At which biaxial strain in the (11-20) plane does the minimum direct gap of Si3N4 (P6_3/m) reach 5.82 eV, within 0.02 eV? I answer this question with HSE06@PBE calculations in GPAW 26.7.0. All structures come from an earlier relaxation with PBEsol. For this question, I am limited to -0.8, 0, +0.8 and +1.6 %.

A run at 0 % comes first, and it yields 6.04 eV. Since the result lies above the target and one run says nothing about the direction, I add a run at +1.6 %, which gives 5.81 eV. That is close enough to the target of 5.82 eV, and I stop after two runs.